# Cd4Te2SeS (P3m1): adjusting biaxial strain in the (0001) plane to obtain a required volume per atom

The volume per atom of Cd4Te2SeS (P3m1) is to be brought to 31.046 Å³, within 0.050 Å³, by adjusting the biaxial strain in the (0001) plane. All runs use r2SCAN in VASP. The admissible settings are limited to -1.5, -0.75, 0, +0.75 and +1.5 %.

The run at -1.5 % returns 30.544 Å³. At this stage the result is too low. It is known that stretching a crystal usually gives it more volume. The search therefore moves to 0 %, where the value is 31.074 Å³.

The target is thereby reached within the tolerance, which ends the search after a total of two runs. Interpolation between the calculated points gives about -0.079 % for a value of exactly 31.046 Å³.